In this protocol the mean nearest-neighbour distance of 11 crystals of space group Pmm2 is calculated one crystal after the other with PBE in VASP 6.6.1 until one of them reaches 1.88 Å within 0.03 Å.

Already available for every candidate is the mean atomic mass, listed in the following table.

```
candidate     mean atomic mass (u)
TaNb5N6                         61
Lu2Zn3In3                      111
Cd6B2C3O3                       56
HfVW2Si4                        89
Zn11Cd                          69
Ga2Tl2SbAsP2                   101
Li2TiTeO6                       29
TiAl4Co2Mo                      46
NbVCN                           42
Ta3Mn3Sb2                      119
SiPb2C                         114
```

Among crystals of space group Pmm2, a higher mean atomic mass has in earlier results mostly gone together with a larger mean nearest-neighbour distance. The search uses this to decide which candidate to try.

The calculation for NbVCN, the first candidate, yields 2.16 Å. Since the result lies above the target, we turn to a crystal with a lower mean atomic mass, namely Li2TiTeO6 at 29 u. It gives 1.88 Å. The crystal therefore matches the target within the tolerance and is the one the search was looking for.